At which thickness of a film with (10-10) faces does the work function of Zn5Au (P-62m) reach 4.031 eV, within 0.010 eV? We answer this with calculations using PBEsol in the unnamed code. Only a fixed set of settings is available. These are 4.1, 8.2, 12.4 and 16.5 Å.

We begin with 4.1 Å. This gives 4.138 eV. The first run was made at an extreme setting. Its result was too high. That leaves only the settings on one side. The next choice is 12.4 Å, which gives 3.927 eV. One result at 4.1 Å and one at 12.4 Å enclose the target. The next setting, 8.2 Å, lies between them. It gives 4.030 eV. 4.030 eV at 8.2 Å is within the tolerance. The search is complete after three runs.